# Tuning the density of LaSb (rock salt) through the pressure

The aim is to find the pressure at which the density of LaSb (rock salt) equals 6.28 g/cm³ to within 0.02 g/cm³. I use r2SCAN calculations carried out with VASP. Only the settings 0, 0.5, 1 and 2 GPa could be computed, so the answer has to be chosen from among them.

I start at 0 GPa and obtain 6.13 g/cm³. At this point my result was too low. It is known that pressure raises the density, so the next setting I chose was 1 GPa, and it yielded 6.24 g/cm³. The last step went in the right direction but not far enough, so I continue to 2 GPa. This gives 6.34 g/cm³. No setting met the target. The target of 6.28 g/cm³ lies between the results for 1 GPa and 2 GPa, which are neighbouring settings, but neither result is within the tolerance. The closest is 1 GPa, with 6.24 g/cm³. A linear interpolation between the two suggests the target would be reached at about 1.40 GPa.